# Finding the pressure that gives CuPd (CsCl type) a chosen mean nearest-neighbour distance

This search looks for the pressure that gives CuPd (CsCl type) a mean nearest-neighbour distance of 2.4824 Å ± 0.0030 Å. The runs are made with LDA in SIESTA 5.4.2. Runs are possible only at 0, 4, 8, 12 and 16 GPa.

A first calculation at 0 GPa yields 2.5355 Å. So far the value is too high. It is known that pressure usually brings the atoms closer together. This points to 8 GPa as the next setting. The result is 2.5058 Å. The linear estimate from the last two runs is about 14.3 GPa. The next run uses the nearest available setting, 16 GPa, and gives 2.4806 Å. At 16 GPa, the value of 2.4806 Å meets the target of 2.4824 Å.